# Finding the pressure that gives TaSbO5 (I4mm) its target mean nearest-neighbour distance

Task for TaSbO5 (I4mm): tune the pressure until the mean nearest-neighbour distance hits 1.858 Å, within 0.003 Å. All runs use PET-MAD-S 1.6 in UPET 0.3.1. The only settings we can calculate are 0, 5, 10, 15 and 20 GPa.

First run at 0 GPa: 1.897 Å. The value so far is too high. Since pressure usually brings the atoms closer together, the next run moves to 5 GPa, which gives 1.875 Å. The linear estimate from the last two runs points to 8.9 GPa. We run at 10 GPa, the closest setting we have, and get 1.857 Å. The value is close enough to 1.858 Å, so the search closes after three runs.